This search looks for a crystal with a minimum optical phonon frequency of 41.7 cm⁻¹, within 3.0 cm⁻¹, among 15 crystals that contain indium. The minimum optical phonon frequency is calculated with PET-OMat-S in UPET, one candidate at a time.

For each candidate, the bulk modulus is already known from earlier calculations. The table shows these values.

```
candidate	bulk modulus (GPa)
In2Au2SnSb (R3m)	61.7
LiLu4InS8 (F-43m)	56.2
In2SbAs (P3m1)	42.5
InCu2Ag3 (P-6m2)	85.6
Sc4InN5 (I4/mmm)	184.3
InCoAgSb (Pmn2_1)	66.2
Ga2InSbN2 (Imm2)	77.0
Al5In3Sb4P2N2 (Cm)	61.5
Al2Ga3InN6 (P31m)	166.0
AlGaIn2Sb4 (R3m)	41.6
Ga3In2BSb6 (Pmm2)	45.1
GaInCo6N2 (P4/mmm)	187.0
GaIn3Sb2As2 (R3m)	42.7
AlIn2SbAs4 (P3m1)	44.4
YSc2AlIn2N6 (Cm)	125.5
```

The choice of candidates is guided by earlier results for crystals that contain indium. In these, the minimum optical phonon frequency is mostly higher when the bulk modulus is higher.

1. GaIn3Sb2As2 is calculated first. It gives 29.9 cm⁻¹.
2. This result is too low. The next candidate therefore has a higher bulk modulus. It is Al5In3Sb4P2N2, with a bulk modulus of 61.5 GPa. Its result is 33.9 cm⁻¹.
3. A linear estimate from the last two results points to a bulk modulus of about 98.2 GPa. The closest remaining candidate is InCu2Ag3, with 85.6 GPa. Its result is 43.0 cm⁻¹.

This crystal meets the tolerance. The search among candidates is complete.